# Which of the films that contain gallium has the wanted ionisation energy

The task is to find which of 11 films that contain gallium has an ionisation energy of 5.5 eV, within 0.1 eV. We calculate the ionisation energy for one candidate at a time with PBEsol in VASP. Here are the mean nearest-neighbour distances of the candidates, all from earlier calculations.

```
candidate,crystal structure,film,mean nearest-neighbour distance (Å)
GaAlP2(100),Pmn2_1,7.7 Å,2.321
GaInSbAs(11-20),P3m1,8.6 Å,2.556
Al3GaBiAs3(11-20),R3m,10.3 Å,2.483
Al2Ga4BiSbP4(11-20),–,"8 Å, Bi at the surface",2.392
Ga3In2As4P(11-20),R3m,6.1 Å,2.449
GaIn4As2P3(11-20),R3m,6.2 Å,2.508
GaAgTeSe(11-20),P3m1,3.8 Å,2.497
Al3Ga2As2P3(010),Cm,5.9 Å,2.362
GaIn2As2P(010),Cm,8.3 Å,2.444
Al2Ga3AsP4(010),Cm,5.8 Å,2.348
ScGaHgO4(11-20),R3m,5.0 Å,1.878
```

We can use a trend from earlier results here. For films that contain gallium, those with a larger mean nearest-neighbour distance mostly have a lower ionisation energy. The search begins with GaInSbAs(11-20). Its ionisation energy is 4.9 eV. Since the result is too low, the next candidate should have a smaller mean nearest-neighbour distance. We take Al3Ga2As2P3(010) (2.362 Å) and get 5.4 eV. This is the crystal we were looking for, so the search stops here.